Our goal was a density of 5.61 g/cm³, within 0.01 g/cm³, for Ga2In3Sb4As (R3m). The question was which biaxial strain in the (0001) plane gave this, and we found out by calculation with vdW-DF-cx in SIESTA 5.4.2. We could only run calculations at -2.4, -1.6, -0.8 and 0 %, so we limited the search to these settings.

The first run, at 0 %, gave 5.42 g/cm³.
We were too low at this stage. Since stretching a crystal usually lowers its density, we moved to -1.6 %, on the side that should correct this. That run gave 5.55 g/cm³.
A straight line through the last two runs reached the target at about -2.34 %. The nearest setting available was -2.4 %, which gave 5.61 g/cm³.
This met the target of 5.61 g/cm³ within the tolerance, so we stopped.